### TiRu2Mo (P4/mmm): setting the volume per atom with the strain along [001] under uniaxial stress

The question here is at which strain along [001] under uniaxial stress the volume per atom of TiRu2Mo (P4/mmm) reaches 14.805 Å³, within 0.006 Å³. We answer it with PBE calculations in VASP. The available settings are limited to 0, +1, +2 and +3 %.

At 0 %, the first calculation yields 14.719 Å³. Our current value is too low, and stretching a crystal usually gives it more volume. The search therefore moves to +1 %, which gives 14.762 Å³. Drawing a straight line through the last two results, we expect the target near +2.0 %. We take the closest available setting, +2 %, and get 14.806 Å³. The result is close enough to the target, so we are done after three runs.